# The effective hole mass across crystals of four elements and the search for a target value

We have 8 crystals of four elements. We want one with an effective hole mass of 0.79 mₑ, give or take 0.07 mₑ. Each candidate is calculated in turn with r2SCAN in VASP 6.6.1. Earlier calculations give the minimum direct gap of each candidate. The table lists these values.

| candidate | structure | minimum direct gap (eV) |
|---|---|---|
| NaLiY2Te4 | Cm | 1.399 |
| CsRbPtCl6 | F-43m | 2.196 |
| Cd4TeSe2S | Cm | 0.886 |
| Hf2TiSnO8 | I-42m | 2.734 |
| Na2AgSbBr6 | Fm-3m | 2.199 |
| GaInBP3 | Imm2 | 0.691 |
| SrCaZn4P4 | C2/m | 1.352 |
| Ti2NiPtGe2 | P-4m2 | 0.743 |

We know something from earlier results. In crystals of four elements, the effective hole mass is mostly larger when the minimum direct gap is larger. The search uses this.

Starting with SrCaZn4P4, we obtain 0.24 mₑ. We are below the target. We pick a crystal with a larger minimum direct gap. That is CsRbPtCl6, with 2.196 eV, and it gives 3.14 mₑ. The linear estimate from the last two results is a minimum direct gap of about 1.512 eV. Among the remaining candidates, NaLiY2Te4 is nearest, with 1.399 eV. The result is 0.33 mₑ. The search ends here without a match. From the results so far and the rule that guided the search, the wanted crystal should have a minimum direct gap between 1.399 eV and 2.196 eV. None of the untried candidates has a minimum direct gap in that range. The closest result was that of NaLiY2Te4, at 0.33 mₑ.